For CoNi2PdSi4 (Pm), which biaxial strain in the (001) plane brings the volume per atom to 12.57 Å³, within 0.04 Å³? We calculate it with PBEsol, using Quantum ESPRESSO 7.5. Only -3, -1.5, 0, +1.5 and +3 % are possible settings for a run here.

At 0 % the result is 12.38 Å³. So far the result is too low. The physics helps here: stretching a crystal usually gives it more volume. Following that, we run +3 % and obtain 12.77 Å³. From the last two runs, a straight line gives about +1.5 %. Closest available is +1.5 %, which gives 12.58 Å³. That lands within the tolerance around the target 12.57 Å³, and we stop.